Finding a crystal with a given electronic permittivity among crystals of space group R-3m

There are 10 crystals of space group R-3m to choose from. We want an electronic permittivity of 5.637, with a tolerance of 0.100. VASP computes one candidate at a time with PBEsol. The minimum direct gaps below are taken from earlier calculations, one per candidate.

| candidate | minimum direct gap (eV) |
|---|---|
| KYO2 | 4.2 |
| Si5SnN8 | 2.4 |
| CsBiS2 | 1.6 |
| Ca2AsBr | 1.5 |
| Ca2AsI | 1.7 |
| Sr2BN2Cl | 2.9 |
| Ca2AsCl | 1.4 |
| Sr2BrN | 1.8 |
| LiYS2 | 2.8 |
| CsKCl2 | 4.9 |

Among crystals of space group R-3m, a larger minimum direct gap mostly goes with a lower electronic permittivity. Earlier results show this. We use it to pick the next candidate.

The first calculation is for Sr2BN2Cl. It yields 3.494.

This is too low. So a crystal with a smaller minimum direct gap comes next. That is Ca2AsCl, with a minimum direct gap of 1.4 eV. It gives 6.145.

A straight line through the last two results puts the target at a minimum direct gap of about 1.7 eV. Among those left, Ca2AsI comes nearest, at 1.7 eV. It gives 6.572.

Ca2AsI breaks the rule of thumb. Its result moved away from the target. The minimum direct gap does not settle the matter alone. We keep searching. To bring the value down, the next choice has a larger minimum direct gap: Si5SnN8, at 2.4 eV, giving 5.689.

This crystal is the one we were looking for. The search ends.